### Strain along [110] under uniaxial stress required for a target phonon-limited electron mobility at 300 K across the stress in ZnS (zinc blende)

This memo describes a search for the strain along [110] under uniaxial stress at which ZnS (zinc blende) has a phonon-limited electron mobility at 300 K across the stress of 447.6 cm²/(V s), within 3.0 cm²/(V s). Each run is a calculation with PBEsol in Quantum ESPRESSO. For the mobility, the bands were fitted to HSE06 in VASP, and the electron–phonon couplings come from a GGA in Quantum ESPRESSO. Calculations can be run only at the following settings: -1, 0, +1 and +2 %.

A first run at 0 % gives 459.5 cm²/(V s).

This is too high, and one run alone does not show which way to go, so a second run is made at −1 %. It gives 470.6 cm²/(V s).

A linear estimate from the last two runs puts the target at about +1.1 %. We run the nearest available setting, +1 %, and get 454.6 cm²/(V s).

A straight line through the last two runs reaches the target at about +1.9 %. The nearest available setting is +2 %, which gives 442.0 cm²/(V s).

Since +1 % and +2 % are adjacent settings and their results enclose 447.6 cm²/(V s) without meeting the tolerance, no setting satisfies the search. The nearest result, 442.0 cm²/(V s), belongs to +2 %. Linear interpolation between the two results suggests about +1.6 % for 447.6 cm²/(V s).